We want the biaxial strain in the (001) plane at which MgH2 (Pbcn) has an in-plane stress of -1.579 GPa. A deviation of up to 0.200 GPa is acceptable. The calculations use PBE in VASP. Runs are available only at -2, -1, +1 and +2 %.

The first run, at -2 %, gives -2.174 GPa. At this point the value is too low. A known fact helps here: more stretching needs more tensile stress. It points the search toward -1 %. The value for -1 % is -1.046 GPa. Consider the neighbours -2 % and -1 %. One result lies below -1.579 GPa, the other above. Both lie outside the tolerance. The closer of the two is -1 %, at -1.046 GPa. Drawing a straight line between them gives about -1.5 % for the target.